Target lattice parameter a for Sc6FeSb2 (P-62m): scan of share of Sc replaced by Hf

Which share of Sc replaced by Hf gives Sc6FeSb2 (P-62m) a lattice parameter a of 7.562 Å within 0.006 Å? Runs with PBEsol in Quantum ESPRESSO 7.5 answer this. Runs are possible only at 0, 16.7, 66.7, 83.3 and 100 %.

The first run, at 83.3 %, gives 7.615 Å.

Too high, direction unknown from one run. Second run at 100 % gives 7.671 Å.

A straight line through the last two runs reaches the target at about 67 %. The nearest available setting, 66.7 %, gives 7.580 Å.

Moving further the same way, to 0 %, gives 7.547 Å.

A straight line through the last two results points to about 30 %. The nearest setting, 16.7 %, gives 7.566 Å.

That matches 7.562 Å within tolerance, and the search stops here, after five runs.